The task is to find, among 14 crystals that contain potassium, one whose formation energy is -0.88 eV/atom to within 0.07 eV/atom. Each candidate is calculated in turn with PBE+D4 in CP2K 2026.2.

From earlier calculations we already know the volume per atom of every candidate. These values are collected in the following table.

```
candidate   structure  volume per atom (Å³)
K2NaBiF6       P4/mmm                19.560
Cs2KAgF6        Fm-3m                20.420
K5Sr2Sb3       I4/mmm                41.958
KAgO           I4/mmm                22.355
KHgBr3           R-3c                32.717
KNaBr3           R-3c                32.293
Rb3K3Ag2O2       Pmmm                33.232
Rb3K3Ag2O2       P4mm                33.267
KNa2SbS4        I-42m                24.816
KBrO3             R3m                17.449
RbKBi2O4           C2                20.553
K5BaSrSb3       I-4m2                43.440
K3SbS4          I-43m                28.507
Rb3K3Ag2O2      P-4m2                33.287
```

We can use what is known about crystals that contain potassium. In earlier results, those with a larger volume per atom mostly had a higher formation energy, and we choose the next candidate accordingly. We start with K2NaBiF6. Its formation energy is -2.57 eV/atom. The result is below the target, so the next candidate should have a larger volume per atom. We take K5Sr2Sb3, whose volume per atom is 41.958 Å³, and get -0.53 eV/atom. Since we are above the target, we move to a smaller volume per atom. The candidate is Rb3K3Ag2O2 (P-4m2) (33.287 Å³), and it gives -0.48 eV/atom. The result for Rb3K3Ag2O2 (P-4m2) moved away from the target, against the rule of thumb. So volume per atom is not all that counts, and we carry on with the search. To bring the result down, we pick a crystal with a smaller volume per atom, namely K3SbS4 at 28.507 Å³. The calculation gives -0.93 eV/atom. This crystal is the one we were looking for, since its result lies within the tolerance of the target.